**Matching a target minimum direct gap among crystals that contain strontium**

The question is which of 10 crystals that contain strontium has a minimum direct gap of 2.4 eV, to within 0.1 eV. We answer it with r2SCAN calculations in the unnamed plane-wave code, one candidate at a time.

We collect the formation energy of the candidates, taken from earlier calculations, in the following table.

```
candidate    structure  formation energy (eV/atom)
Ba2SrSn3O9      P4/mmm                       −2.46
Sr4VAlO8          C2/m                       −3.10
Ba4SrZr5O15       Cmmm                       −3.59
Sr3Nb2O8          R-3m                       −3.15
SrHf2PbO6         Imm2                       −3.20
Sr2HfPbO6        Fm-3m                       −2.72
SrNb6O16          Amm2                       −2.97
SrHf2PbO6       P4/mmm                       −3.17
Sr3GeSe           P3m1                       −1.04
NaSr2Ta3O10     P4/mmm                       −3.11
```

We rely on earlier results for crystals that contain strontium, in which a higher formation energy mostly accompanies a smaller minimum direct gap, to select among the candidates.

Starting with SrNb6O16, we find a minimum direct gap of 2.9 eV. To bring the value down, we select Sr2HfPbO6, whose formation energy of −2.72 eV/atom is higher, and obtain 3.3 eV. Contrary to the rule of thumb, Sr2HfPbO6 lands further from the target, which shows that formation energy is not all that counts. The search goes on. Being above the target, this points to a crystal with a higher formation energy, and Ba2SrSn3O9, at −2.46 eV/atom, yields 2.4 eV. This crystal is the one sought, and the search ends.